Among 15 crystals that contain nitrogen, I looked for one with a density of 4.772 g/cm³, within 0.200 g/cm³. I calculated the density with PET-OMat-S in UPET, one candidate at a time. The table below gives the known mean atomic mass of every candidate.

| candidate | structure | mean atomic mass (u) |
|---|---|---|
| TlSn3N | Pm-3m | 115 |
| Cu4SnN4 | P-43m | 48 |
| Zr3HfAl4N8 | P-3m1 | 42 |
| Al2Ga6PN7 | Cm | 38 |
| B5As2N3 | Imm2 | 25 |
| Mg2PbN2 | P-3m1 | 57 |
| NaNO3 | R-3c | 17 |
| BaNa2BrN | P4/mmm | 55 |
| ZrNbCrN3 | Imm2 | 46 |
| Y2ScAl2InN6 | C2/m | 40 |
| Zr4CrN5 | Immm | 49 |
| GaIn3As3N | R3m | 82 |
| Li6MnCoN4 | I222 | 18 |
| InAlN2 | R3m | 42 |
| Sc6InN7 | R-3m | 34 |

For crystals that contain nitrogen, the earlier data suggest a pattern: the mean atomic mass and the density mostly rise together. So when I needed a higher density, I looked at candidates with a higher mean atomic mass. For the first candidate, Zr3HfAl4N8, I obtained 6.576 g/cm³. That is too high, so I moved to a crystal with a lower mean atomic mass: NaNO3, at 17 u. It gave 2.163 g/cm³. A straight line through the last two results puts the target at a mean atomic mass of about 32 u. Of the candidates left, Sc6InN7 comes nearest with 34 u, and it gave 4.875 g/cm³. The value is close enough to 4.772 g/cm³, so this crystal is the one I wanted, found after three runs.